The question addressed here is which of 11 crystals that contain phosphorus reaches an effective hole mass of 0.08 mₑ, with a tolerance of 0.01 mₑ. It is answered by calculating the effective hole mass with WC in GPAW, candidate by candidate. All structures used here were previously relaxed with PBE.

The table below shows the band gap of each candidate, as obtained in earlier calculations.

| candidate | band gap (eV) |
|---|---|
| Al2Ga3InP6 (Pm) | 1.4 |
| Al5Sb2As2P (C2) | 1.2 |
| Al5GaIn6As2P10 (P1) | 1.0 |
| Al3GaB2AsP5 (Cm) | 0.7 |
| AlGa2In3AsP5 (P1) | 0.6 |
| AlInP2 (R3m) | 1.3 |
| Ga3In2P5 (Imm2) | 0.8 |
| Ga6BiPO14 (R3m) | 0.9 |
| Al2GaIn3As4P2 (C2) | 0.4 |
| AlGaIn6P8 (P1) | 0.7 |
| GaBP2 (I2_12_12_1) | 0.9 |

The search is guided by earlier results for crystals that contain phosphorus: in these, a larger band gap is mostly accompanied by a larger effective hole mass.

Calculated first, Al5GaIn6As2P10 gives an effective hole mass of 0.20 mₑ. That is too high, so the next candidate has a smaller band gap: Ga6BiPO14, at 0.9 eV. It gives 4.14 mₑ. Contrary to expectation, Ga6BiPO14 gives a value further from the target. The band gap is evidently not the only factor, and the search proceeds. With the value too high, Al2GaIn3As4P2 is chosen next for its smaller band gap of 0.4 eV. The calculation returns 0.09 mₑ. This is close enough to the target of 0.08 mₑ, and the search concludes with this crystal after three runs.